Among 13 films with (100) faces, the aim is to find one with a minimum direct gap of 1.69 eV, within 0.10 eV. The minimum direct gap is calculated with PBE in VASP, one candidate at a time. For each candidate, earlier calculations provide the mean nearest-neighbour distance. They are summarised below.

```
candidate	crystal structure	film	mean nearest-neighbour distance (Å)
AgInTe2(100)	P-42_1m	3.7 Å	2.734
LiAgF2(100)	Pmn2_1	9.4 Å	1.955
SrCdGeTe4(100)	–	13 Å, Te at the surface	2.783
YSc4N5(100)	C2/m	9.4 Å	2.107
Cd2SeS(100)	Pmn2_1	4.3 Å	2.519
Al2GaIn2Sb5(100)	Imm2	9.1 Å	2.721
MgTaNbO6(100)	P4_2nm	4.8 Å	1.883
MgZnO2(100)	Pmn2_1	9.9 Å	1.948
CsClO3(100)	Pmn2_1	13.1 Å	1.845
GaIn4As3P2(100)	Imm2	6.4 Å	2.573
HfSnO4(100)	Cmmm	10.3 Å	2.037
ZrSiO4(100)	I-4m2	5.6 Å	1.777
In5AsP4(100)	I-4m2	4.2 Å	2.526
```

In films with (100) faces, the minimum direct gap and the mean nearest-neighbour distance have mostly varied in opposite directions in earlier results. The search relies on this tendency when choosing candidates.

The calculation begins with GaIn4As3P2(100) and yields 0.82 eV. The target lies above this value. The next crystal should have a smaller mean nearest-neighbour distance, and Cd2SeS(100), at 2.519 Å, is chosen. Its result is 2.00 eV. Too high a value calls for a larger mean nearest-neighbour distance. The candidate In5AsP4(100), with 2.526 Å, is calculated next and gives 1.68 eV. This is the crystal that was looked for. No further candidate needs to be examined.